Selecting from crystals that contain indium by target band gap

Calculations with PBE0 in VASP are run on one candidate at a time to find which of 15 crystals that contain indium has a band gap of 1.380 eV, within 0.100 eV. The crystal structures had been relaxed beforehand with PBE.

The candidates are listed below with their mean atomic mass, which is already known.

| candidate | structure | mean atomic mass (u) |
|---|---|---|
| Al3In2Sb4As | Imm2 | 87.3 |
| In8Te6SeS | Cmm2 | 112.2 |
| AlInO3 | P6_3/mmc | 38.0 |
| AlIn2Sb3 | P3m1 | 103.7 |
| ScInO3 | P3m1 | 41.6 |
| In4AsP3 | Pm | 78.4 |
| Y3ScAl6In2N12 | P31m | 36.3 |
| AlIn4As5 | I-4 | 86.1 |
| AlIn2P3 | P3m1 | 58.3 |
| In2CdTe4 | I-4 | 121.8 |
| In6SbAs2P3 | P3m1 | 87.8 |
| AlInSbAs | R3m | 84.6 |
| YSc2InN4 | Cmmm | 43.7 |
| Sc3GaIn2N6 | R3 | 43.2 |
| GaInP2 | P-4m2 | 61.6 |

Among crystals that contain indium, a higher mean atomic mass has mostly gone with a smaller band gap in earlier results. The choice follows this. Starting with In6SbAs2P3, the calculated band gap is 0.629 eV. The result falls short, so a lower mean atomic mass is tried: In4AsP3, at 78.4 u, gives 1.653 eV. Drawing a straight line through the last two points gives a mean atomic mass of roughly 80.9 u. Nearest among the rest is AlInSbAs (84.6 u), yielding 1.261 eV. Search closed without a match. On the results so far and the rule guiding the search, the wanted crystal should have a mean atomic mass between 78.4 u and 84.6 u, but none of the untried candidates falls within that range. The nearest result was that of AlInSbAs, at 1.261 eV.